**Thickness of a film with (110) faces required for a target mean nearest-neighbour distance in AgCl (rock salt)**

Which thickness of a film with (110) faces brings the mean nearest-neighbour distance of AgCl (rock salt) to 2.685 Å, within 0.007 Å? PBEsol calculations in Quantum ESPRESSO are made at several settings to find out. The available settings are limited to 3.8, 9.6, 15.4 and 21.2 Å.

Starting at 15.4 Å gives a value of 2.663 Å. The value is below the target. To find the direction, a second run is made at 3.8 Å, giving 2.536 Å. Because the last change moved away from the target, the next run goes to 21.2 Å and yields 2.682 Å. The value is close enough to the target, so no further run is needed. The search took three runs.

The table below lists all runs described above, in the order in which they were made.

| thickness (Å) | mean nearest-neighbour distance (Å) |
|---|---|
| 15.4 | 2.663 |
| 3.8 | 2.536 |
| 21.2 | 2.682 |